Among 11 crystals of three elements, a crystal is sought whose effective hole mass is 0.822 mₑ, within 0.040 mₑ. Each candidate is calculated in turn with LDA (VWN), using FLEUR. Before these calculations, the structures were relaxed with r2SCAN, which is not the method used here.

The table below lists the minimum direct gap for each candidate, taken from earlier calculations.

```
candidate	structure	minimum direct gap (eV)
Hf2TiO6	P-3m1	1.89
Na3TaS4	I-43m	2.07
Si3GeO8	C2/m	3.95
Sc4InN5	R-3m	1.29
NaAgBr2	P3m1	1.45
ZrPtGe	half-Heusler	1.73
Sc2GaN3	I4/mmm	0.39
CaMg2Bi2	P-3m1	0.44
B3Sb2As	P3m1	0.99
BeCd2Se3	P3m1	0.67
Tl3SbBr6	Fm-3m	0.79
```

For crystals of three elements, previous results indicate that the effective hole mass is mostly larger where the minimum direct gap is larger. Candidates are chosen accordingly.

Starting with ZrPtGe, the result is 0.374 mₑ. The value lies below the target. The next candidate has a larger minimum direct gap: Na3TaS4, at 2.07 eV, which gives 0.830 mₑ. This lies within the tolerance of the target, and the crystal is the one looked for. The search ends after two runs.